The transverse speed of sound of Zn4TeSe3 (Amm2) should come to 2.435 km/s (tolerance 0.020 km/s). The share of Se replaced by S is varied, and each setting is calculated with PBEsol in VASP. We can set up runs at 0, 33.3, 66.7 and 100 % and at no other setting.

Starting at 33.3 %, the calculation gives 2.313 km/s.

Too low so far, and one run does not show which way to go. A second run at 66.7 % gives 2.429 km/s.

This meets the target of 2.435 km/s. Search ends.